### Solution: the thickness of a film with (001) faces needed for a given surface energy of WMo (P2_1/m)

We look for the thickness of a film with (001) faces that brings the surface energy of WMo (P2_1/m) to 3.75 J/m², allowing a deviation of 0.01 J/m². Each run uses PBEsol in VASP. Calculations can only be carried out at the following settings: 5.1, 10.3, 15.4 and 20.5 Å.

Starting at 10.3 Å, we obtain 3.69 J/m². The first result falls short of the target. A second point is needed to see the direction, so we calculate at 15.4 Å and get 3.71 J/m². The result improved without reaching the target. Continuing in the same direction to 20.5 Å yields 3.75 J/m². The search is therefore complete after three runs, with the result within the tolerance.